For Li2AgAuSn2 (P-6m2), the aim is to find the biaxial strain in the (0001) plane at which the mean nearest-neighbour distance comes to 2.7429 Å, within 0.0020 Å, using LDA calculations in VASP 6.6.1. Within this work, runs are possible at -2, -1, 0, +1 and +2 % and at no other settings.

The first run, at +1 %, gives 2.7813 Å. It is known that stretching a crystal usually moves its atoms apart. With the present value too high, the next run therefore uses 0 %, which yields 2.7696 Å. Drawing a straight line through the last two results puts the target at about -2.3 %, so the next run is at -2 %, the nearest setting available. It gives 2.7425 Å. With this value inside the tolerance, the search is complete after three runs.